**Finding the strain along [010] under uniaxial stress that gives Au2P3 (C2/m) a chosen mean nearest-neighbour distance**

The mean nearest-neighbour distance of Au2P3 (C2/m) is to reach 2.2504 Å within 0.0005 Å. The strain along [010] under uniaxial stress needed is found by calculations with PBEsol in VASP. Of all settings, only -1.6, -0.8, 0, +0.8 and +1.6 % can be used for runs.

First run at 0 % gives 2.2548 Å.
As stretching a crystal usually moves its atoms apart, a value that is too high points to -0.8 %. That run gives 2.2524 Å.
A straight line through the last two results points to about -1.47 %. The nearest setting, -1.6 %, gives 2.2501 Å.
That matches 2.2504 Å within tolerance, and the search stops here, after three runs.